Question: at which biaxial strain in its plane does the minimum direct gap of ZrHfS4 (single layer) reach 1.950 eV, within 0.020 eV? Calculations with r2SCAN in GPAW answer it. Runs are available only at 0, +1.5, +3 and +6 %.

Starting at 0 % gives 1.582 eV. Since the first value was too low and came from an end setting, the search can only move one way. It moves to +1.5 %, which gives 1.745 eV. By a straight line through the last two results, the target lies near +3.4 %. So the next run is at +3 %. It gives 1.888 eV. Still short of the target, in the right direction. The next run is at +6 %, giving 1.988 eV. No setting meets the target. The target of 1.950 eV lies between the results for +3 % and +6 %, but neither is within the tolerance. The closest is +6 %, with 1.988 eV. A straight line between the two results reaches 1.950 eV at about +4.9 %.